Wanted is the biaxial strain in the (111) plane at which the in-plane stress of NaBr (rock salt) comes to −0.514 GPa, give or take 0.050 GPa. The answer comes from calculations with PBE+SOC in SIESTA. Results can be obtained at -1.5, -0.75, +0.75 and +1.5 % only.

The first run is at +1.5 % and gives 0.512 GPa. So far the value is too high. It is known that more stretching needs more tensile stress. This points to +0.75 % as the next setting. The result is 0.260 GPa. Joined by a straight line, the last two runs reach the target at about −1.55 %. So the next run is at −1.5 %, the nearest setting available. It gives −0.539 GPa. This is within the tolerance. The search ends.